The Fermi velocity of TiCu (P4/nmm) was calculated with the unnamed code at the HISS level for several values of the shear strain between [100] and [001], until a value of 4.992 ×10⁵ m/s was reached within 0.009 ×10⁵ m/s. No runs are possible at settings other than 0, +1.5, +3 and +4.5 %.

The search was started at 0 %, where 4.897 ×10⁵ m/s was found.

The first run was performed at an end of the range of settings and fell short of the target. The remaining candidates therefore lay on one side only, and the calculation was repeated with +1.5 %, giving 4.899 ×10⁵ m/s.

As the target had not yet been reached, the setting was moved further to +4.5 %, where 5.078 ×10⁵ m/s was obtained.

The target is reached at about +3.1 % according to a straight line through the last two results. At +3 %, the closest available setting, 4.993 ×10⁵ m/s was found.

This is within the tolerance, and the search was therefore ended.